We are looking among 9 films that contain gallium for one with a surface energy of 0.60 J/m², to within 0.04 J/m². Each candidate is calculated separately with MACE-MPA-0+D3(BJ) in MACE 0.3.16. Earlier calculations give the mean nearest-neighbour distance for each candidate, as listed below.

| candidate | crystal structure | film | mean nearest-neighbour distance (Å) |
|---|---|---|---|
| GaP(110) | zinc blende | 11.5 Å | 2.34 |
| GaIn2Sb2As(010) | Cm | 9.0 Å | 2.59 |
| Ga3In2As5(010) | Cm | 8.2 Å | 2.49 |
| GaInO3(0001) | R-3 | 4.7 Å | 2.00 |
| GaIn2P3(11-20) | P3m1 | 8.1 Å | 2.43 |
| LiGaS2(100) | Pmn2_1 | 17.1 Å | 2.24 |
| ScGaN2(11-20) | P3m1 | 8.5 Å | 1.94 |
| GaAlAs2(010) | Cm | 6.0 Å | 2.44 |
| Ga2In3As3P2(11-20) | R3m | 4.2 Å | 2.45 |

Among films that contain gallium, a larger mean nearest-neighbour distance mostly goes with a lower surface energy, according to earlier results. This tells us where to look first. We start with GaInO3(0001), which gives 1.58 J/m². Above target, so we go to Ga3In2As5(010), whose mean nearest-neighbour distance is larger at 2.49 Å. Result: 0.71 J/m². Drawing a straight line through the last two points, we expect the target near a mean nearest-neighbour distance of 2.55 Å. So we take GaIn2Sb2As(010) (2.59 Å) and get 0.60 J/m². That is close enough to 0.60 J/m², and this crystal is the one we were after.